The question here is at which strain along [0001] under uniaxial stress the maximum zone-centre phonon frequency without LO shift of YCuO2 (P6_3/mmc) reaches 754.23 cm⁻¹, within 2.00 cm⁻¹. Calculations with r2SCAN in the unnamed code are used to answer it. Within this work, runs are possible at -1.6, -0.8, 0, +0.8 and +1.6 % and at no other settings.

With 0 % as the first setting, the result is 733.25 cm⁻¹.

The value is too low. Which way to move is not yet known from one run, so −0.8 % is tried next and gives 743.62 cm⁻¹.

According to a linear estimate from the last two runs, the target lies near −1.62 %. The closest available setting, −1.6 %, gives 753.75 cm⁻¹.

Here the tolerance is met, and the search stops after three runs in total.

For reference, every run discussed in this section is collected in the following table in chronological order.

| strain (%) | max. phonon at Γ, no LO shift (cm⁻¹) |
|---|---|
| 0 | 733.25 |
| −0.8 | 743.62 |
| −1.6 | 753.75 |